Matching a target bulk modulus within elemental crystals

Which of 13 elemental crystals comes to a bulk modulus of 118.9 GPa, give or take 10.0 GPa? To find out, AM05 calculations in SIESTA 5.4.2 are run for one candidate at a time. The following table gives, for each candidate, the volume per atom obtained in earlier calculations.

| candidate | volume per atom (Å³) |
|---|---|
| Ge (P6_3/mmc) | 23.498 |
| Ti (hcp) | 16.863 |
| Ge (diamond) | 23.604 |
| Ta (bcc) | 17.659 |
| C (diamond) | 5.655 |
| Sn (P6_3/mmc) | 35.653 |
| Si (Cmcm) | 21.794 |
| Cr (bcc) | 11.136 |
| Li (bcc) | 20.156 |
| Sn (diamond) | 35.651 |
| Cu (fcc) | 11.184 |
| Ag (fcc) | 16.833 |
| Mg (fcc) | 22.636 |

Earlier results for elemental crystals point to a tendency for the bulk modulus to be lower when the volume per atom is larger, and the search makes use of this.

Starting with Li, the calculation gives 12.2 GPa. The value is too low, which points to a smaller volume per atom. The next choice, Cu at 11.184 Å³, yields 175.3 GPa. Following a straight line through the last two results, the target should lie at a volume per atom of about 14.287 Å³. The nearest candidate still available is Ag, with 16.833 Å³, and it gives 110.3 GPa. This result lies within the tolerance, and the crystal is the one sought.